### Searching crystals that contain platinum for a given elastic constant C11

The search covers 15 crystals that contain platinum. For each candidate, SevenNet 0.13.0 calculates the elastic constant C11 with SevenNet-l3i5. The target is 180 GPa, with a tolerance of 9 GPa.

The following table lists the formation energy of each candidate. These values come from earlier calculations.

\begin{tabular}{lrr}
\hline
candidate & structure & formation energy (eV/atom) \\
\hline
AlCuPt2 & I-4m2 & -0.60 \\
Cs4PtIrF12 & P-3m1 & -2.23 \\
Zr2CuPt & P4/mmm & -0.54 \\
CdPtSi & half-Heusler & -0.17 \\
HgPt6Sn & R-3m & -0.10 \\
CoNi3PdPt3 & P-4m2 & -0.09 \\
Al2PtRh & P4/mmm & -1.04 \\
Mn3Pt & Cu3Au type & -0.03 \\
MnNi9Pt2 & P-3m1 & -0.06 \\
GdCdHgPt & F-43m & -0.56 \\
Ni3Pt2MoSi6 & P4mm & -0.44 \\
Al5NiPt4 & P3m1 & -0.74 \\
TiAlCoPt & P4mm & -0.78 \\
CoPtSi & half-Heusler & -0.55 \\
CoNiPtRu3 & P4mm & 0.13 \\
\hline
\end{tabular}

For crystals that contain platinum, earlier results show a trend. Where the formation energy is higher, the elastic constant C11 is mostly higher. The choice of candidates follows this trend.

The search begins with GdCdHgPt, which gives an elastic constant C11 of 84 GPa.

This result is too low. The next candidate therefore has a higher formation energy. It is Mn3Pt, with a formation energy of -0.03 eV/atom. Its result is 320 GPa.

From the two latest results, a linear estimate puts the target at a formation energy of -0.34 eV/atom. The next candidate is Ni3Pt2MoSi6, whose formation energy is -0.44 eV/atom. The calculation gives 181 GPa.

This is the crystal the search was looking for. It was found after three runs.